Tuning the minimum optical phonon frequency of KBe2BO3F2 (R32) by biaxial strain in the (0001) plane

The aim of this series is to determine at which biaxial strain in the (0001) plane the minimum optical phonon frequency of KBe2BO3F2 (R32) reaches 61 cm⁻¹, within 1 cm⁻¹. Calculations with PBE in VASP are used to answer this. Only the settings -2.25, -1.5, -0.75 and 0 % are open to calculation in the present work.

The initial run was made at 0 % and produced 80 cm⁻¹. The first run used the setting at one end of the range, and its value came out too high. That leaves only the settings on one side, so -1.5 % is tried next. It gives 70 cm⁻¹.

On a straight-line estimate through the last two results, the target lies at about -2.85 %. The next run was therefore made at -2.25 %, the nearest possible setting, and gave 61 cm⁻¹. The tolerance is met, and the search is accordingly closed.